The task is to find the pressure at which ZnO (zinc blende) has a mean nearest-neighbour distance of 1.989 Å, within 0.003 Å. Calculations with CHGNet 0.3.0, run in the chgnet package, provide the answer. The available runs cover 0, 3, 6, 9 and 12 GPa and nothing in between.

Starting from 6 GPa, the calculation gives 1.976 Å.

So far the result is too low, and pressure usually brings the atoms closer together. That points the search toward 0 GPa, where the value becomes 2.005 Å.

A straight line through the last two runs reaches the target at about 3.3 GPa. The nearest available setting is 3 GPa, which gives 1.989 Å.

With the target reached within the tolerance, no further runs are needed. In total the search took three runs.